### Control of the minimum direct gap of CrSi2 (P6_422) through the biaxial strain in the (0001) plane

At which biaxial strain in the (0001) plane does the minimum direct gap of CrSi2 (P6_422) come to 0.911 eV, within 0.006 eV? We answered this with r2SCAN calculations in VASP. Only -2.25, -1.5, -0.75 and 0 % are available as settings for the runs.

The first run, at 0 %, gives 0.787 eV. An extreme setting was tried first. It gave a value that was too low, which left settings on one side only. The second run, with -1.5 %, gave 0.869 eV.

A straight line through the last two runs reaches the target at about -2.27 %. The nearest available setting is -2.25 %, which gives 0.911 eV. This is within the tolerance, and the search ends.